This study searches for the biaxial strain in its plane that brings the ionisation energy of In6Se5S (single layer) to 6.30 eV, to within 0.01 eV, using r2SCAN calculations in VASP. Runs can be performed at -1, 0, +1 and +2 %, and at no settings in between.

At 0 %, the first calculation gives a value of 6.25 eV. The first value lies below the target, but with only one point the direction is unclear. A second run at +2 % gives 6.14 eV. According to a straight line through the previous two runs, the target lies at about -0.9 %. At -1 %, the setting closest to this, the calculation gives 6.30 eV. This meets the target of 6.30 eV within the tolerance, so the search stops after three runs.